At what strain along [010] under uniaxial stress does the volume per atom of AlGa3P2N2 (Cm) come to 15.580 Å³, within 0.010 Å³? To find out, we ran PET-OMat-S calculations in UPET at several settings. The calculations can only be carried out at -2.4, -1.6, -0.8 and 0 %, so the answer has to come from among these settings.

At -0.8 %, the first calculation yields 15.648 Å³. Our current value is too high. Physics points the way here: stretching a crystal usually gives it more volume. Following that, we moved to -2.4 % and obtained 15.521 Å³. A straight line through the last two runs reaches the target at about -1.66 %. The nearest available setting is -1.6 %, and it gives 15.586 Å³. The result is within the tolerance, which completes the search after three runs.